This section describes a search among 12 crystals that contain bromine for a Young's modulus of 23 GPa, within a tolerance of 1 GPa. Each candidate was calculated in turn with PBEsol as implemented in VASP 6.6.1.

Below, the candidates are listed together with their volume per atom from earlier calculations.

\begin{tabular}{lrr}
\hline
candidate & structure & volume per atom (Å³) \\
\hline
Cs2SnBr6 & Fm-3m & 35.1 \\
K3LiBr4 & Pm-3m & 32.3 \\
Na2BrF & P4/mmm & 20.6 \\
RbBrO3 & R3m & 17.6 \\
Zn6P3I2Br & P31m & 24.6 \\
InBr & Cmcm & 30.3 \\
Zn6P3IBr2 & P31m & 24.0 \\
KSnPBr2 & P-6m2 & 31.7 \\
Na3BrCl2 & P-6m2 & 23.5 \\
CsPbI2Br & P4/mmm & 46.2 \\
Cs3BiSbBr9 & P3m1 & 37.4 \\
Ga2AsBr & Pmn2\_1 & 27.9 \\
\hline
\end{tabular}

For crystals that contain bromine, earlier results indicate that the Young's modulus is mostly lower where the volume per atom is larger. The choice of candidates follows this trend. The first candidate is RbBrO3, whose Young's modulus comes out as 33 GPa. Since the result is too high, we moved to a larger volume per atom and calculated Ga2AsBr (27.9 Å³), obtaining 25 GPa. The linear estimate based on the last two results is a volume per atom of about 30.5 Å³. We therefore calculated InBr, whose volume per atom of 30.3 Å³ is the closest among those left, and obtained 26 GPa. With InBr, the result went the wrong way, which means the volume per atom is not all that counts. We nevertheless continue the search. Since the result is too high, we moved to a larger volume per atom and calculated K3LiBr4 (32.3 Å³), obtaining 23 GPa. The search is complete: this is the crystal being looked for.